We look for the biaxial strain in the (0001) plane at which the band gap of AlGa2InO6 (R3) equals 4.803 eV, allowing a tolerance of 0.010 eV. The answer comes from calculations with PBE0@PBE in GPAW 26.7.0. All structures were first relaxed with PBE. Only then were the listed properties calculated, with a different method. Keep in mind that runs exist only for -1.5, -1, -0.5 and 0 %, so the answer must be one of these settings.

A first calculation at 0 % yields 4.720 eV. Run one used an extreme setting and fell short of the target. With only one direction left to try, -1 % came next and gave 4.869 eV. The last two results, joined by a straight line, reach the target at about -0.56 %. Taking the nearest available setting, -0.5 %, gives 4.798 eV. With 4.798 eV at -0.5 %, the target is met, and we stop after three runs.